The density of crystals of space group P4/nmm and a search for a set value

Among 11 crystals of space group P4/nmm, we look for one with a density of 8.92 g/cm³, to within 0.50 g/cm³. Candidates are calculated one after another with PBE in the unnamed plane-wave code.

Known values of the mean atomic mass for the candidates are listed here.

| candidate | mean atomic mass (u) |
|---|---|
| SrTaO2 | 75 |
| LiHgS | 80 |
| BaMgAsF | 64 |
| EuAgSeF | 89 |
| Ca2Al3O3 | 26 |
| BeSe2 | 56 |
| InBi3O | 152 |
| Ta5N | 153 |
| ScGaO | 44 |
| YBe | 49 |
| RuW2 | 156 |

Among crystals of space group P4/nmm, a higher mean atomic mass mostly goes with a higher density, as earlier results show. The search uses this to pick candidates.

The first candidate is Ta5N, with a density of 16.13 g/cm³. Too high, so we move to a lower mean atomic mass. For LiHgS, with 80 u, the result is 6.53 g/cm³. Joining the last two results by a straight line gives a mean atomic mass of about 98 u. Among those left, EuAgSeF, at 89 u, is nearest. Its result is 7.25 g/cm³. The result is too low. With a higher mean atomic mass of 152 u, InBi3O is next and gives 9.86 g/cm³. The search ends without a match. From the results so far and the rule that guided the search, the wanted crystal should have a mean atomic mass between 89 u and 152 u. None of the untried candidates falls in that range. The closest result is that of InBi3O, with 9.86 g/cm³.